Worked solution: a target maximum zone-centre phonon frequency without LO shift among crystals of space group P4mm

Problem: which of 13 crystals of space group P4mm has a maximum zone-centre phonon frequency without LO shift of 253 cm⁻¹, within 20 cm⁻¹? I calculate the maximum zone-centre phonon frequency without LO shift with PBE in GPAW 26.7.0, one candidate at a time. For each candidate I already know the mean nearest-neighbour distance from earlier calculations:

| candidate | mean nearest-neighbour distance (Å) |
|---|---|
| CoRuSiGe | 2.50 |
| BaSr2AsP | 3.00 |
| Mg2ZnCdO4 | 2.11 |
| Mg2TiSnO6 | 1.93 |
| Na2Tl2PBr | 2.91 |
| Rb2Na2PBr | 3.12 |
| KNaHI | 2.65 |
| BaMg2AsP | 2.70 |
| CsNaHI | 2.71 |
| MnAlNiPd | 2.55 |
| BaTiO3 | 2.09 |
| BaCa2AsP | 2.88 |
| Mg2ZnCdSe4 | 2.72 |

Earlier results for crystals of space group P4mm show that those with a larger mean nearest-neighbour distance mostly have a lower maximum zone-centre phonon frequency without LO shift. I use this to choose the next candidate. First I calculate Mg2ZnCdO4: 552 cm⁻¹. To bring the value down I need a larger mean nearest-neighbour distance, so I calculate KNaHI (2.65 Å) and find 760 cm⁻¹. The value for KNaHI moved the wrong way. The mean nearest-neighbour distance is clearly not the only thing that counts, and I continue. To bring the value down I need a larger mean nearest-neighbour distance, so I calculate Rb2Na2PBr (3.12 Å) and find 231 cm⁻¹. The straight line through the last two results crosses the target at a mean nearest-neighbour distance of about 3.10 Å. I therefore calculate BaSr2AsP (3.00 Å), which gives 247 cm⁻¹. This is the crystal I was looking for, found after four runs.